At what biaxial strain in the (001) plane does the strain normal to the plane of CoPdSi2 (P2_1) come to -1.8 %, within 0.2 %? To answer this, we carried out PET-OMat-S calculations with UPET 0.3.1. Only the settings -1.6, -0.8, +0.8 and +1.6 % are accessible in these calculations.

The search begins at +0.8 %, with a result of -1.0 %.

At this point the value is too high. It is known that a crystal that is stretched in a plane usually gets thinner across it. Following this, we chose +1.6 %, which gives -1.9 %. At +1.6 %, the result of -1.9 % lies within the tolerance, and the search ends after two runs.